The aim here is to find the biaxial strain in the (0001) plane for which MoSnS4 (P-6m2) has a mean nearest-neighbour distance of 2.5106 Å, within 0.0020 Å, using PBE+D3(BJ) calculations in VASP. Runs are limited to -2, -1, 0, +1 and +2 %, and no intermediate settings are available.

Starting at +2 %, we obtain 2.5212 Å. So far the value is too high. It is known that stretching a crystal usually moves its atoms apart. The search therefore moves to 0 %, which gives 2.5003 Å. Drawing a straight line through the two most recent points gives about +1.0 % for the target. The closest setting we can use is +1 %, and it yields 2.5108 Å. The deviation from the target is now within the tolerance. In all, three runs were made.